**Search for the biaxial strain in the (100) plane that gives Li2TaNbO6 (Amm2) the wanted minimum direct gap**

The aim is to find the biaxial strain in the (100) plane at which Li2TaNbO6 (Amm2) has a minimum direct gap of 3.40 eV (within 0.01 eV), using PBEsol calculations carried out with GPAW. Structural relaxation had been carried out separately with PBE, prior to the calculations reported here. Runs are restricted to 0, +1.5, +3 and +4.5 %.

The first run, at +3 %, gives 3.43 eV. To see which way to move from a value that is too high, the setting is changed to 0 %, where the result is 3.37 eV.

Joining the last two runs by a straight line gives an estimate of about +1.5 %, and the closest setting that can be used, +1.5 %, gives 3.40 eV. Since this is within the tolerance, no further runs are needed, and the search is complete after three runs.